The question is which of 13 crystals that contain zinc has an isotopically pure lattice thermal conductivity at 300 K of 51.6 W/(m K), within 1.0 W/(m K). The isotopically pure lattice thermal conductivity at 300 K is calculated for one candidate at a time with PET-OMat-S in UPET 0.3.1.

The table below lists the transverse speed of sound of each candidate, as obtained in earlier calculations.

```
candidate           transverse speed of sound (km/s)
Zn5TeSeS3 (R3m)                                  2.4
ZnCu2GeSe4 (I-4)                                 2.3
Zn2Cd2Te3Se (P3m1)                               1.7
MgZnCd2O4 (Amm2)                                 2.4
Zn2CdSeS2 (I-4m2)                                2.4
Mg2ZnCdSe4 (P3m1)                                2.0
MgZn2SeS2 (I-4m2)                                2.7
ZnHgS2 (P6_3mc)                                  2.0
Zn2GeSnAs4 (I-4)                                 2.5
ZnTe (wurtzite)                                  2.0
Zn3Te2S (P3m1)                                   2.2
ZnO (wurtzite)                                   2.8
ZnS (P6_3mc)                                     2.9
```

The choice of the next candidate is guided by earlier results for crystals that contain zinc, in which a higher transverse speed of sound is mostly accompanied by a higher isotopically pure lattice thermal conductivity at 300 K. For Mg2ZnCdSe4, the first candidate, the result is 5.5 W/(m K). As the value is too low, a candidate with a higher transverse speed of sound is selected, namely ZnO, with 2.8 km/s. Its result is 51.9 W/(m K). The crystal thus meets the target of 51.6 W/(m K), and the search concludes.